Screening crystals of space group R32 for a crystal with a given band gap

We search 11 crystals of space group R32 for a band gap of 3.73 eV, within 0.20 eV, running LDA in GPAW for one candidate at a time. Before these calculations, the structures were relaxed with PBE.

The mean atomic masses of all candidates are available beforehand and listed here:

```
candidate	mean atomic mass (u)
BaZrAl2O6	38
KBe2BO3F2	17
SrAl2SnO6	36
LaYSc2O6	41
AlIn2BO6	36
Mn2FeTe3	91
LaLuAl2O6	46
Al3GaO6	25
GaInO3	47
CaZrAl2O6	28
LaIn2BO6	48
```

Earlier results for crystals of space group R32 point to a trend. A higher mean atomic mass mostly comes with a smaller band gap, so we pick candidates accordingly.

First up is AlIn2BO6, which gives 1.85 eV. The result is below the target, which points to a crystal with a lower mean atomic mass. For KBe2BO3F2, with a mean atomic mass of 17 u, the value obtained is 5.69 eV. The linear estimate from the last two results points to a mean atomic mass near 27 u. The nearest remaining crystal is CaZrAl2O6 (28 u), which gives 3.61 eV. After three runs, CaZrAl2O6 turns out to meet the target, with a value of 3.61 eV.